Tuning the volume per atom of Al2SbAs (P3m1) through the strain along [0001] under uniaxial stress

This search looks for the strain along [0001] under uniaxial stress at which the volume per atom of Al2SbAs (P3m1) equals 27.1 Å³, with a tolerance of 0.1 Å³. The calculations are done with PBE in Quantum ESPRESSO. Runs can be performed at -1, 0, +1 and +2 % and at no other settings.

Starting at −1 %, the calculation returns 26.6 Å³.

So far the result is too low. It is known that stretching a crystal usually gives it more volume. The search therefore moves to +1 %, which gives 26.9 Å³.

By a linear estimate from the two most recent runs, the target lies at about +2.3 %. At +2 %, the nearest available setting, the result is 27.1 Å³.

The search ends here, after three runs. The result is within the tolerance.